At what biaxial strain in the (11-20) plane does Ni6AuHg (P-6m2) reach a volume per atom of 13.01 Å³, within 0.02 Å³? I worked it out with PET-OMat-S calculations in UPET 0.3.1. Runs are only possible at 0, +0.75, +1.5 and +2.25 %, so I'll stick to those.

At 0 % the first calculation gives 12.87 Å³. At this point the value is too low. Since stretching a crystal usually gives it more volume, I moved to +1.5 %, which gave 13.04 Å³. Since 0 % and +1.5 % bracket the target, the next run was at +0.75 %, between the two. That gives 12.95 Å³. Neither +0.75 % nor +1.5 % is within the tolerance, although 13.01 Å³ lies between their results and there is no setting in between. +1.5 % is the closest, giving 13.04 Å³. Linear interpolation gives about +1.25 % for the target.